Calculations with PBEsol in VASP are used to determine the thickness of a film with (10-10) faces at which NbN (NiAs type) attains a mean nearest-neighbour distance of 2.137 Å, to within 0.002 Å. The search is confined to the settings 5.1, 7.7, 10.2 and 12.8 Å, since these are the only ones at which a run can be made.

A first calculation at 10.2 Å yields 2.150 Å.

The result exceeds the target. With only one run it is not yet known which way the setting should change, so a second run follows at 7.7 Å, and it yields 2.137 Å.

The value is within the tolerance, so the search stops at this point.